**Which of the crystals that contain nickel has the mean nearest-neighbour distance we want**

Calculations with rev-vdW-DF2 in CP2K 2026.2, made one candidate at a time, are used to find which of 12 crystals that contain nickel reaches a mean nearest-neighbour distance of 2.357 Å, within 0.010 Å. The mean atomic mass of each candidate is already known, and is listed below.

| candidate | structure | mean atomic mass (u) |
|---|---|---|
| TiNi | P2_1/m | 53.3 |
| Ni5PdSn2 | Pmm2 | 79.7 |
| NiGe | Pnma | 65.7 |
| NiRu3 | Pmmm | 90.5 |
| Ni7PtSi8 | Cm | 51.9 |
| TiNiSi | half-Heusler | 44.9 |
| NiCuRu | Imm2 | 74.4 |
| Ni2SiGe | Heusler | 54.5 |
| Al2Ni | CdI2 type | 37.6 |
| Ni2SiGe | Pmc2_1 | 54.5 |
| AlNi | CsCl type | 42.8 |
| V2CoNiSi8 | R3m | 37.0 |

Previous results for crystals that contain nickel suggest a useful rule: where the mean atomic mass is higher, the mean nearest-neighbour distance is mostly larger too. The search makes use of this.

1. First up is NiRu3: its mean nearest-neighbour distance comes out at 2.575 Å.
2. That is too high, so the next candidate should have a lower mean atomic mass: Ni2SiGe (Pmc2_1), with 54.5 u. It gives 2.310 Å.
3. A linear estimate from the two latest results places the target at about 60.9 u in mean atomic mass. NiGe, at 65.7 u, is the closest remaining candidate, giving 2.352 Å.

That settles it: this is the crystal that meets the target of 2.357 Å.